## Targeting a given volume per atom within crystals that contain copper

Which of 11 crystals that contain copper reaches a volume per atom of 14.92 Å³, to within 0.30 Å³? Candidates are calculated in turn with PET-OMAD-S+D3(BJ) in UPET. Known values of mean atomic mass for the candidates are as follows.

```
candidate           mean atomic mass (u)
Cu2S (Pn-3m)                          53
AlCuSe2 (I-42d)                       62
ZnCu2SnSeS3 (P1)                      61
Cu2Se (Pn-3m)                         69
AlCuS2 (I-42d)                        39
CuSbSe2 (Pnma)                        86
CuSbTe2 (Pnma)                       110
Cu3BiS3 (R-3)                         71
CuP2 (P2_1/c)                         42
CuBr (zinc blende)                    72
AlCuO2 (P6_3/mmc)                     31
```

Earlier results for crystals that contain copper show that those with a higher mean atomic mass mostly have a larger volume per atom, and this guides the choice of candidates.

The first candidate is ZnCu2SnSeS3, with a volume per atom of 19.51 Å³. A value that is too high calls for a lower mean atomic mass, so CuP2, whose mean atomic mass is 42 u, is calculated next, giving 14.99 Å³. This is the crystal sought, and the search ends.